# A prescribed density for TiReSi (P-62m) and the strain along [0001] under uniaxial stress required to reach it

It is asked at which strain along [0001] under uniaxial stress the density of TiReSi (P-62m) reaches 10.12 g/cm³, within 0.01 g/cm³. The question is answered by calculations with r2SCAN in the unnamed code. The settings open to calculation are restricted to 0, +1, +2 and +3 %.

The first run, at +3 %, gives 10.01 g/cm³.

Because the current result is too low and stretching a crystal usually lowers its density, the search proceeds to +2 %. The value found there is 10.06 g/cm³.

A straight line through the last two runs reaches the target at about +0.8 %. The nearest available setting is +1 %, which gives 10.12 g/cm³.

The deviation from the target of 10.12 g/cm³ is within the tolerance, so the search stops here, after three runs in all.